## Screening crystals that contain silicon by Debye temperature

This part of the data set looks for a crystal among 12 crystals that contain silicon whose Debye temperature is 271.85 K, to within 10.00 K. Candidates are calculated one after the other with PET-OMat-S in UPET 0.3.1.

Earlier calculations supply the volume per atom of the candidates, and the table below gathers these values.

| candidate | structure | volume per atom (Å³) |
|---|---|---|
| CoNi2IrSi8 | C2/m | 13.74 |
| PdPt3Si4 | P-1 | 15.26 |
| PdPtSi | P-43m | 15.70 |
| Si3P4 | P6_3 | 21.67 |
| CoMoSi2 | P4/mmm | 12.53 |
| TaNi6Si4 | P-6m2 | 11.99 |
| Zr2VW3Si3 | Amm2 | 16.07 |
| TiNiSi4 | R-3m | 14.84 |
| Co3Ru2Si10 | R-3m | 13.80 |
| W6Si2Ge | P-62m | 15.15 |
| WSi3O8 | C2/m | 9.03 |
| Si2Ge3Pb | P3m1 | 25.32 |

Among crystals that contain silicon, earlier results indicate that a larger volume per atom mostly goes with a lower Debye temperature, so the search was steered by the volume per atom of each candidate.

1. The search begins with PdPt3Si4, and the calculation gives 324.70 K.
2. The result is too high. A crystal with a larger volume per atom is chosen next, namely Zr2VW3Si3, with 16.07 Å³, and the calculation gives 411.04 K.
3. With Zr2VW3Si3, the result moved the wrong way despite the rule of thumb, so other factors besides the volume per atom play a part. The search is continued. Being above the target, this calls for a larger volume per atom. The next candidate is therefore Si3P4, whose volume per atom of 21.67 Å³ leads to 472.43 K.
4. Contrary to the rule of thumb, Si3P4 took the value further from the target. The volume per atom evidently does not decide the outcome by itself, and the search goes on. To bring the value down, the search turns to Si2Ge3Pb, which has a larger volume per atom of 25.32 Å³. Its result is 264.54 K.

This crystal is therefore the one the search was looking for, found after four runs.